# Target volume per atom of Rb5PI2 (P4/mmm): scan over pressure

Calculations with PBE+D3(BJ) in Quantum ESPRESSO 7.5 were run for Rb5PI2 (P4/mmm) to find the pressure giving a volume per atom of 45.29 Å³, within 0.50 Å³. Runs could be carried out only at 0, 0.5, 1 and 2 GPa.

At 0 GPa, the first calculation gave 55.39 Å³. The result was too high, and it is known that pressure lowers the volume per atom. The search therefore moved to 0.5 GPa, which gave 51.71 Å³. The last two runs, joined by a straight line, pointed to about 1.37 GPa. The next run was therefore made at 1 GPa, the nearest available setting, and gave 49.16 Å³. A straight line through the last two runs reached the target at about 1.76 GPa. The nearest available setting was 2 GPa, which gave 45.44 Å³. This was within the tolerance, and the search ended there.